### Adjustment of pressure to reach a chosen mean nearest-neighbour distance for Al3Ga4As6P (R3m)

This section determines the pressure at which the mean nearest-neighbour distance of Al3Ga4As6P (R3m) reaches 2.432 Å, within 0.004 Å. The answer is obtained from CHGNet 0.3.0 calculations in the chgnet package. The available runs are restricted to the settings 0, 1.5, 3 and 6 GPa.

A first calculation at 0 GPa gives 2.459 Å.

As the current value is too high and pressure usually brings the atoms closer together, the search moves to 3 GPa. The result there is 2.416 Å.

The last two results, joined by a straight line, reach the target at roughly 1.9 GPa. At 1.5 GPa, the nearest available setting, the result is 2.432 Å.

The value is within the tolerance of the target, so the search stops here, after three runs in total.